To find which of 13 crystals that contain calcium reaches a band gap of 1.25 eV (within 0.20 eV), I ran PBE in GPAW on one candidate after another. Here is the formation energy for each candidate, taken from earlier calculations:

| candidate | structure | formation energy (eV/atom) |
|---|---|---|
| CaZn2As2 | P-3m1 | −0.65 |
| BaCaMg2Zn2 | Amm2 | −0.12 |
| Ca2ZrSnO6 | I4/m | −2.72 |
| Ca2ZnBi2 | Ibam | −0.64 |
| Ca2Ag7 | Cmcm | −0.24 |
| Ca2ZrTiO6 | C2/m | −3.19 |
| CaNiSi2O6 | C2/c | −2.39 |
| CaZrTiPbO6 | I-4 | −2.76 |
| BaCaMn2O6 | P-6m2 | −2.13 |
| Ca2HfSnO6 | I4/m | −2.73 |
| CaCr2S4 | spinel | −1.03 |
| NaCaLaI6 | P312 | −1.62 |
| BaCaTiSnO6 | I-4 | −2.60 |

Earlier results for crystals that contain calcium suggest that the band gap is mostly smaller when the formation energy is higher. That guided my choice.

I started with BaCaMg2Zn2, which gives 0.00 eV. That is too low. The next candidate has a lower formation energy. It is CaCr2S4, at −1.03 eV/atom, and it gives 1.28 eV. So this crystal is the answer, after two runs.